# Finding the biaxial strain in the (001) plane that gives Y5Ni2Bi (I4/mcm) the density I want

The aim is to locate the biaxial strain in the (001) plane for which the density of Y5Ni2Bi (I4/mcm) comes to 6.68 g/cm³ within 0.01 g/cm³, using PET-OMAD-S in UPET 0.3.1. Keep in mind that the available settings are limited to -2.4, -1.2, 0, +1.2 and +2.4 %.

A first calculation at 0 % comes out at 6.61 g/cm³.

The value so far is too low, and since stretching a crystal usually lowers its density, the next setting to try is -2.4 %, which gives 6.67 g/cm³.

That is within the tolerance of the target, so the search stops here.